The biaxial strain in the (001) plane is sought at which the minimum direct gap of CdMoTeO6 (P-42_1m) reaches 4.787 eV, within 0.004 eV. This is answered by calculations with HSE06@PBE in GPAW. The crystal structures were relaxed beforehand with PBE+D3(BJ). This is a different method. Runs are possible only at -1, 0, +1 and +2 %.

The first run is made at 0 %. It gives 4.759 eV.

The value is too low. Which way to go cannot be told from one run. A second run at +1 % gives 4.784 eV. This is within the tolerance, and the search ends.